I go through 12 crystals of space group R3m one by one, calculating the minimum optical phonon frequency with PET-OMAD-S in UPET, until one is within 4 cm⁻¹ of 38 cm⁻¹. From earlier calculations I already have the mean nearest-neighbour distance of each candidate:

| candidate | mean nearest-neighbour distance (Å) |
|---|---|
| MgZnTe2 | 2.67 |
| InAg3Au | 2.86 |
| ZrNbC | 2.21 |
| Pb4Te2SeS | 2.92 |
| Ge11Sn3 | 2.50 |
| TiCdAs2 | 2.47 |
| LuYBiAs | 2.91 |
| GaBSbP | 2.13 |
| TaSiC2 | 1.96 |
| BeHgS2 | 2.19 |
| Ga7SbAs6 | 2.46 |
| AlIn4Sb3As2 | 2.68 |

In earlier results for crystals of space group R3m, mean nearest-neighbour distances and minimum optical phonon frequencies mostly move in opposite directions, a larger mean nearest-neighbour distance with a lower minimum optical phonon frequency. That guides which candidate I try.

For TiCdAs2, the first candidate, the minimum optical phonon frequency is 56 cm⁻¹.

Above target, so I go to MgZnTe2, with a larger mean nearest-neighbour distance of 2.67 Å, and get 38 cm⁻¹.

This crystal meets the target of 38 cm⁻¹, and the search is over.